**Determination of the pressure yielding a specified lattice parameter a for SiCO4 (Cmmm)**

For SiCO4 (Cmmm), the pressure that brings the lattice parameter a to 5.85 Å within 0.01 Å was sought through calculations with PBE+D3(BJ) in ABINIT 10.8.3. Runs are restricted to the settings 0, 2, 4 and 8 GPa.

Initially, a value of 6.08 Å was obtained at 0 GPa. The result up to this point was too high. This, together with the fact that pressure usually shortens the lattice parameters, led to 2 GPa being calculated next, and 6.00 Å was obtained.

A linear estimate from the last two runs places the target near 5.8 GPa. The run was made at 4 GPa, the closest setting available, and gave 5.94 Å. By a linear estimate, the target is reached at about 7.0 GPa. The run at the nearest setting, 8 GPa, yielded 5.85 Å. The target of 5.85 Å was thus met within the tolerance, and no further runs were made.